**Locating a target Young's modulus among crystals of three elements**

The aim was to find which of 13 crystals of three elements has a Young's modulus of 41.90 GPa to within 6.00 GPa. Candidates were calculated one after another with VASP at the r2SCAN+D4 level. The following table lists the candidates together with their volume per atom, taken from earlier calculations.

| candidate | structure | volume per atom (Å³) |
|---|---|---|
| GaAlSb2 | P3m1 | 28.9 |
| Ga2AsN | P-4m2 | 16.3 |
| Cd2SeS | P4/mmm | 21.5 |
| MgHgSe2 | P3m1 | 27.6 |
| MgHgTe2 | P3m1 | 34.2 |
| KCdSb | P4/nmm | 31.7 |
| Mg4Te3Se | P3m1 | 31.4 |
| CsKSe | half-Heusler | 44.4 |
| K4ICl3 | Pm-3m | 34.7 |
| InB3N4 | P-43m | 8.0 |
| CsKTe | half-Heusler | 53.2 |
| In2AsP | R-3m | 21.6 |
| CdH2O2 | P-3m1 | 9.8 |

The choice of the next candidate was based on earlier results for crystals of three elements, according to which a larger volume per atom is mostly accompanied by a lower Young's modulus. For MgHgTe2, the first candidate, the Young's modulus was calculated as 35.31 GPa. The result lay below the target. Accordingly, a candidate with a smaller volume per atom was selected, namely KCdSb (31.7 Å³), which gave 35.72 GPa. This result is too low, so a crystal with a smaller volume per atom was chosen next: Mg4Te3Se, whose volume per atom is 31.4 Å³. It gave 37.83 GPa. This crystal is therefore the one that was sought, and the search was ended.